We want the refractive index of SiO2 (rutile) to be 2.01, within 0.01. The question is which share of Si replaced by Hf gives this. Calculations with r2SCAN in the unnamed plane-wave code answer it. A calculation is possible at 0, 25, 50, 75 and 100 %, but at no other setting.

Start with 25 %. The calculation returns 1.92. The value falls short of the target. A second point is needed to see the trend. At 0 % we get 1.80. A straight line through the last two runs reaches the target at about 44 %. The nearest setting available is 50 %. It gives 2.01. This value is close enough to the target of 2.01. The search stops here.